### Searching among crystals that contain magnesium for a crystal with a prescribed Debye temperature

Which of 12 crystals that contain magnesium has a Debye temperature of 396 K, to within 20 K? To answer this, the Debye temperature is calculated candidate by candidate with SevenNet-0+D3(BJ), using SevenNet. For every candidate the mean atomic mass is known in advance, and it is given in the table below.

```
candidate     structure  mean atomic mass (u)
MgCdHgO3             Cm                  64.2
Mg2Zn3Cd2Se7        R3m                  73.0
Mg4Si3GeN8           P1                  22.9
Rb2BaMgP2O8       P-3m1                  37.3
Mg4ZnCdO6          P2/m                  30.9
MgGa4CdO8         F-43m                  38.8
MgGeO3              R32                  29.0
Mg2CdSnO4            Pm                  43.0
MgZnCdO3             Cm                  41.7
Mg2HfSiO6            R3                  35.1
MgZnGeO4             Cm                  32.3
Mg2ZrTi3O10          Cm                  27.7
```

Among crystals that contain magnesium, a higher mean atomic mass has in earlier results mostly gone together with a lower Debye temperature. The search uses this to decide which candidate to try.

We begin with Mg4ZnCdO6, and the calculation gives 580 K. The result is above the target, so we continue with Mg2CdSnO4, a candidate with a higher mean atomic mass (43.0 u), and obtain 378 K. This lies within the tolerance around the target of 396 K, so this crystal is the one sought, found after two runs.